I wanted to find the strain along [010] under uniaxial stress at which the maximum zone-centre phonon frequency without LO shift of Si5GeN8 (Pm) reaches 1052 cm⁻¹, within 2 cm⁻¹, using PET-MAD-S 1.6 calculations in UPET. Only the settings -1.5, 0, +1.5 and +3 % are open to me for calculations.

The first run, at 0 %, gave 1038 cm⁻¹. The value is below the target. To find the direction, I tried −1.5 %, which gave 1052 cm⁻¹. The result lies within the tolerance of the target, so no further runs are needed.